We want the biaxial strain in its plane at which Bi2Te2S (single layer) has a film height of 6.755 Å, give or take 0.020 Å, and find it with PBE+D4 in VASP 6.6.1. Any answer must be taken from the settings that can actually be run, which are 0, +1, +2 and +4 %.

Starting at 0 %, the result is 7.059 Å.

The first run used the setting at one end of the range, and its value came out too high. That leaves only the settings on one side, so +2 % is tried next. It gives 6.904 Å.

Drawing a straight line through the last two results puts the target at roughly +3.9 %. We therefore run at +4 %, the closest setting available, and get 6.748 Å.

That is close enough to the target of 6.755 Å, and the search stops after three runs.